The target is a lattice parameter c of 11.904 Å for TiAl3CuPt (Amm2), within 0.007 Å. The setting to vary is the pressure. Each run uses PBEsol in SIESTA. The choice of setting is limited to 0, 1.5, 3 and 6 GPa.

The calculation at 0 GPa comes first. It gives 11.979 Å. The value so far is too high. We know that pressure usually shortens the lattice parameters. So the next setting is 3 GPa. It gives 11.903 Å. This is within the tolerance. The search ends. Interpolation between the runs puts exactly 11.904 Å at about 2.96 GPa.